Using CP2K with PBEsol, several runs were made to find the share of As replaced by Sb at which ZnSiAs2 (I-42d) has a mean nearest-neighbour distance of 2.4275 Å, allowing a difference of 0.0100 Å. Only a fixed set of settings is available for the runs, namely 0, 25, 50, 75 and 100 %.

The first run, at 75 %, gives 2.5031 Å.

This is higher than the target. To see which direction helps, a second run is made at 100 %, with a result of 2.6247 Å.

Following a straight line through the last two points, the target should be reached at about 59 %. At 50 %, the closest setting available, the result is 2.4832 Å.

The last two results suggest, using a straight line, that the target lies at about 30 %. The run at 25 %, the nearest available setting, gives 2.4338 Å.

This is within the tolerance of the target, so the search ends here.